## Selection from crystals of space group C2/m by maximum zone-centre phonon frequency without LO shift

Among 11 crystals of space group C2/m, a crystal with a maximum zone-centre phonon frequency without LO shift of 290.7 cm⁻¹, within 10.0 cm⁻¹, was sought. The maximum zone-centre phonon frequency without LO shift was calculated for one candidate at a time with PET-OMat-S in UPET. The following table lists the known mean atomic mass of each candidate.

```
candidate	mean atomic mass (u)
Co3Ni2	58.8
Fe3Co2	57.1
Y2ScAl2N5	34.7
NbW2Si6	69.9
Mn2PtIr	124.3
CrW7	167.4
Ti5Te2Se2	72.5
Ta3Se4	122.7
YAlIn2N4	50.2
Li3Co2NiO6	24.4
Co4NiSi10	38.4
```

Earlier results for crystals of space group C2/m show that those with a higher mean atomic mass mostly have a lower maximum zone-centre phonon frequency without LO shift. This trend guided the choice of candidates.

The search starts with Co4NiSi10, which gives 381.8 cm⁻¹. To lower the result, a candidate with a higher mean atomic mass was selected: Ti5Te2Se2, with 72.5 u. It gives 292.9 cm⁻¹. This crystal is the one sought, and the search ends after two runs.